The task is to set the biaxial strain in the (0001) plane so that the minimum direct gap of CsNaCl2 (R-3m) is 4.58 eV, give or take 0.01 eV. We use PBE calculations in VASP. Only the following settings are possible for the runs: -1.5, 0, +1.5 and +3 %.

We begin with a run at 0 %. It gives 4.60 eV. The value is too high. With only one run, we do not know which direction helps. We try +1.5 % next and get 4.55 eV. Between 0 % and +1.5 % there is no other setting. The target of 4.58 eV lies between their results, but neither is within the tolerance. The closest is 0 %, with 4.60 eV. A linear estimate gives about +0.6 %.